## Screening of crystals of space group C222 that contain nickel by density of states near the Fermi level

This section describes a search among 12 crystals of space group C222 that contain nickel for a density of states near the Fermi level of 0.82 states/eV per atom, with a tolerance of 0.02 states/eV per atom. Calculations are performed with PBEsol in VASP, one candidate at a time. Earlier calculations provide the volume per atom for each candidate. These values are collected below.

```
candidate    volume per atom (Å³)
Co2NiCu2Ru3                 11.76
Hf2CoNi3Si4                 13.16
CdNiGe8                     18.04
CdNiSn8                     24.40
Ga4CdNiBi4                  24.01
NiPdSn8                     22.88
NiCu2Ru3Mo2                 13.02
CdNiBi8                     28.53
MnFe2Ni5                    10.85
CdNiPb8                     27.75
Ta3Al4Ni2                   15.16
Al4Ni2W3                    14.04
```

The choice of candidates is guided by earlier results for crystals of space group C222 that contain nickel, in which a larger volume per atom mostly goes with a lower density of states near the Fermi level.

The calculation of CdNiSn8 is carried out first and gives 0.48 states/eV per atom.

A smaller volume per atom is sought in the next candidate because the last result lies below the target. This leads to CdNiGe8, with 18.04 Å³, which gives 0.39 states/eV per atom.

Contrary to expectation, CdNiGe8 gives a value further from the target. This indicates that the volume per atom is not all that counts, and further candidates are considered. A smaller volume per atom is sought in the next candidate because the last result lies below the target. This leads to MnFe2Ni5, with 10.85 Å³, which gives 0.94 states/eV per atom.

Drawing a straight line through the last two points, the target should sit near a volume per atom of 12.42 Å³. NiCu2Ru3Mo2 is nearest among those left, with 13.02 Å³, and comes out at 0.98 states/eV per atom.

The calculation of NiCu2Ru3Mo2 does not follow the rule of thumb, as the result moved away from the target. Other factors besides the volume per atom are thus involved, and the search continues. A larger volume per atom is sought in the next candidate because the last result lies above the target. This leads to Ta3Al4Ni2, with 15.16 Å³, which gives 0.81 states/eV per atom.

The search is complete after five runs: Ta3Al4Ni2 gives 0.81 states/eV per atom, which meets the target of 0.82 states/eV per atom.